The target was a density of 4.246 g/cm³, within 0.100 g/cm³. The candidates were 13 crystals of space group R3m. I calculated one at a time, with PET-OMat-S+D3(BJ) in UPET. The mean atomic mass is already known for every candidate. Here it is:

\begin{tabular}{lr}
\hline
candidate & mean atomic mass (u) \\
\hline
Sc2O3 & 27.6 \\
Cd2AsI & 106.7 \\
Zn2PBr & 60.4 \\
TaMo2SbO11 & 44.7 \\
Bi2Te3 & 160.2 \\
MgZnO2 & 30.4 \\
TaVMo2O11 & 40.0 \\
Ti2AlNi2P & 45.2 \\
Mg2PBr & 39.9 \\
BiSb7Te12 & 129.6 \\
Zn2TeSe & 84.3 \\
GaBiTe2Se & 122.6 \\
InTe & 121.2 \\
\hline
\end{tabular}

The choice follows a trend seen for crystals of space group R3m: where the mean atomic mass is higher, the density is mostly higher too.

I started with TaVMo2O11, which gave 4.407 g/cm³.

The value was too high, so the next candidate needed a lower mean atomic mass. MgZnO2 has 30.4 u. Its result was 4.204 g/cm³.

This one fits, so I stopped here.